The search covers 14 crystals of three elements. Target: a density of 4.82 g/cm³, tolerance 0.10 g/cm³. Each candidate is calculated separately with GFN1-xTB in tblite.

For guidance, the already known mean atomic mass of the candidates is tabulated below.

| candidate | structure | mean atomic mass (u) |
|---|---|---|
| Ge4Sn5C | R3m | 89.61 |
| AlGa5As6 | Pmm2 | 68.76 |
| AlGa2P3 | I-4m2 | 43.23 |
| SiGe2Sn3 | P3m1 | 88.25 |
| Si2Ge3C5 | Cm | 33.41 |
| Mo6SbSe8 | R-3 | 88.62 |
| Si3SnC4 | P3m1 | 31.38 |
| Si5GeSn2 | P1 | 56.31 |
| SiGe6Sn5 | P31m | 88.12 |
| Mo3SnSe8 | Imm2 | 86.53 |
| TiSi5N8 | F-43m | 21.45 |
| Be6Te5Se | Cm | 64.25 |
| Al2AsP | Ima2 | 39.96 |
| Ga3AsP2 | P4mm | 57.67 |

Within crystals of three elements, earlier results link a higher mean atomic mass to a higher density in most cases. The selection relies on this.

First run: SiGe2Sn3, giving 5.23 g/cm³. To bring the value down, a crystal with a lower mean atomic mass is taken: Mo3SnSe8, at 86.53 u. Its result is 7.06 g/cm³. Against the rule of thumb, Mo3SnSe8 moved the result away from the target. The mean atomic mass does not determine the outcome alone. The search goes on. Since the value exceeds the target, Al2AsP is chosen next for its lower mean atomic mass of 39.96 u. Result: 3.09 g/cm³. Joining the last two results by a straight line gives a mean atomic mass of roughly 60.25 u for the target. The closest candidate left is Ga3AsP2, with 57.67 u. It gives 4.88 g/cm³. The target of 4.82 g/cm³ is met by this crystal, and the search stops here.